### Tuning the band gap of Mg4Se3S (Pm-3m) by shear strain between [001] and [110]

Calculations with G0W0@PBE in VASP 6.6.1 are used to find the shear strain between [001] and [110] that brings the band gap of Mg4Se3S (Pm-3m) to 2.86 eV, within 0.01 eV. The crystal structures had been relaxed beforehand with PBE. Calculations can be done at 0, +1.2, +2.4 and +3.6 % and at no other setting.

The first run, at 0 %, gives 2.97 eV.

A value that is too high at the outermost setting leaves a single direction open. The search therefore continues with +2.4 % and obtains 2.86 eV.

With this value the target of 2.86 eV is met, and no further run is needed.